This part of the report searches 12 crystals that contain tungsten for one with a density of states near the Fermi level of 0.248 states/eV per atom, within 0.020 states/eV per atom, and the density of states near the Fermi level of each candidate is calculated in turn with SCAN in VASP 6.6.1. The crystal structures used here had already been relaxed with r2SCAN before these calculations were carried out. Each candidate is listed below together with its mean atomic mass, which was known in advance.

| candidate | mean atomic mass (u) |
|---|---|
| CuIrWMo (Pmm2) | 134 |
| WP (wurtzite) | 107 |
| ZrNbWC3 (P3m1) | 67 |
| W3Si4Ge2 (Cm) | 90 |
| TiTaW6 (Pmmm) | 166 |
| TiNbWC2 (R3m) | 70 |
| HfWN2 (P-3m1) | 98 |
| W2Ge3C5 (I-4m2) | 65 |
| HfWC2 (R-3m) | 97 |
| WAs (wurtzite) | 129 |
| VW3MoC4N (Cm) | 76 |
| HfTiWSi6 (P2) | 64 |

Previous results for crystals that contain tungsten reveal a tendency for a higher mean atomic mass to accompany a higher density of states near the Fermi level, and the candidates were chosen with this in mind. The first calculation was done for TiNbWC2, and the result is 0.349 states/eV per atom. The value is above the target, so the search moves to a candidate with a lower mean atomic mass. This is HfTiWSi6, whose mean atomic mass is 64 u, and it gives 0.239 states/eV per atom. That is within the tolerance, which identifies this crystal as the one being searched for.